At which biaxial strain in the (111) plane does the density of CdF2 (fluorite) come to 5.973 g/cm³ within 0.005 g/cm³? This was determined from a series of PBE calculations performed with VASP. Runs are available at 0, +0.8, +1.6 and +2.4 % and at no other settings.

The first run, at 0 %, gives 6.033 g/cm³. Because stretching a crystal usually lowers its density, a result that is too high points towards +1.6 %. The calculation at that setting gives 5.971 g/cm³. As this falls within the tolerance, the search stops, having taken two runs in total. An interpolation of the results places the exact target of 5.973 g/cm³ at about +1.548 %.